Task: among 12 films with (010) faces, find one with a band gap of 2.3 eV, within 0.1 eV. Each candidate is calculated separately with PBEsol in Quantum ESPRESSO 7.5.

The table below lists the mean nearest-neighbour distance of every candidate, taken from earlier calculations.

| candidate | crystal structure | film | mean nearest-neighbour distance (Å) |
|---|---|---|---|
| ZrTiPb2O6(010) | Amm2 | 12.0 Å | 2.0288 |
| Ti2N2O(010) | Cc | 7.7 Å | 1.8685 |
| B4PN3(010) | Cm | 4.1 Å | 1.5410 |
| SiGeN2O(010) | Cc | 11.3 Å | 1.6892 |
| CaAl2O4(010) | P2_1/m | 5.7 Å | 1.9292 |
| LiTaO3(010) | Cmcm | 15.0 Å | 1.8781 |
| Pt2Ge3Pb(010) | – | 12 Å, Pb at the surface | 2.5248 |
| TiMo3N2(010) | Imm2 | 8.4 Å | 2.0457 |
| TiW3(010) | Cmmm | 9.0 Å | 2.6851 |
| TiNbSi4(010) | Amm2 | 3.5 Å | 2.4616 |
| YIn2Cu3O6(010) | C2/m | 5.1 Å | 1.8783 |
| Al4CO4(010) | Cmc2_1 | 8.6 Å | 1.7653 |

For films with (010) faces, the mean nearest-neighbour distance and the band gap mostly move in opposite directions in earlier results, with a larger mean nearest-neighbour distance going with a smaller band gap. The choice below follows this.

1. We start with CaAl2O4(010). Its band gap comes out as 3.8 eV.
2. The result is too high, so the search moves to a larger mean nearest-neighbour distance. For TiNbSi4(010), with 2.4616 Å, the value is 0.0 eV.
3. From a linear estimate based on the last two results, the target lies near a mean nearest-neighbour distance of 2.1394 Å. We take TiMo3N2(010) (2.0457 Å) and get 0.0 eV.
4. Too low. A smaller mean nearest-neighbour distance is needed, so ZrTiPb2O6(010) (2.0288 Å) is next, giving 2.4 eV.

This crystal matches the target of 2.3 eV within the tolerance, so it is the one we were looking for.